Determination of the share of Al replaced by Y at which AlCuO2 (R-3m) attains a given mean nearest-neighbour distance

Calculations with optPBE-vdW in VASP are used to determine the share of Al replaced by Y at which the mean nearest-neighbour distance of AlCuO2 (R-3m) equals 1.9360 Å, within 0.0030 Å. It is assumed that runs are possible at 0, 33.3, 66.7 and 100 % and at no other settings.

A starting value of 1.9566 Å is obtained at 100 %. The value from the first run, made at a limiting setting, is too high. The search is thus confined to one side, and 33.3 % is tried next, giving 1.9195 Å. A straight-line estimate from the last two runs gives approximately 63 %. The nearest possible setting, 66.7 %, is taken, and a value of 1.9361 Å results. The target of 1.9360 Å is thus met within the tolerance, and the search is complete after three runs.